Using PBE0@PBE in GPAW 26.7.0, we will search for the biaxial strain in the (100) plane at which the minimum direct gap of AlGaO3 (Cm) comes to 6.01 eV, allowing a deviation of 0.01 eV. One detail to keep in mind is that the crystal structures were relaxed with PBEsol before these calculations were made. For this question, the allowed settings are -2.4, -1.6, -0.8 and 0 %. A run at any other setting is not possible.

At 0 %, the first run comes out at 5.91 eV. The first run already used a setting at the end of the range, and its value came out too low. That leaves only the settings on one side of it, so the next run uses −0.8 %. It gives 5.96 eV. Using a straight line through the two latest results, the estimate is about −1.60 %. The closest setting we can use is −1.6 %, and it yields 6.01 eV. Since this lies within the tolerance, no further runs are needed.

All of the runs discussed so far are collected in the following table, from first to last.

```
strain (%)  minimum direct gap (eV)
0                              5.91
−0.8                           5.96
−1.6                           6.01
```